The task is to find which of 15 crystals that contain sulfur has a mean nearest-neighbour distance of 2.45 Å, within 0.02 Å. The mean nearest-neighbour distance is calculated with PET-MAD-S 1.6 in UPET, one candidate at a time. What we know in advance is the mean atomic mass of each candidate, shown in the table below.

| candidate | mean atomic mass (u) |
|---|---|
| K2ZrWS6 (P4/mmm) | 54.56 |
| KSc2AgS4 (P2/m) | 45.64 |
| KBiS2 (R-3m) | 78.05 |
| Zn4CdSeS4 (R3m) | 58.11 |
| ZnS2 (Pa-3) | 43.17 |
| CdPbS2 (P-4m2) | 95.93 |
| In2Cu2Se3S (C2) | 78.21 |
| Hg4Te2SeS (P3m1) | 146.07 |
| Ag2S3 (Fdd2) | 62.38 |
| GaSbTeS2 (Imm2) | 76.64 |
| Hg4Se3S (P-43m) | 133.92 |
| AlGaIn2S6 (P-6m2) | 51.87 |
| V2S5 (I4/mmm) | 37.45 |
| Mg2Hg4Te3S3 (P3m1) | 110.83 |
| TiSn3TeS7 (R3m) | 63.00 |

For crystals that contain sulfur, previous results indicate that the mean atomic mass and the mean nearest-neighbour distance tend to rise together, those with a higher mean atomic mass mostly having a larger mean nearest-neighbour distance. We use this to pick candidates.

The first candidate is KBiS2, whose mean nearest-neighbour distance comes out as 2.94 Å. Since the value is too high, the next candidate is V2S5, with a lower mean atomic mass of 37.45 u. Its result is 2.21 Å. By a linear estimate the target should lie at a mean atomic mass of about 50.80 u. No remaining candidate is closer than AlGaIn2S6, at 51.87 u, and its result is 2.45 Å. Its result lies within the tolerance of the target, so this is the crystal sought, found after three runs.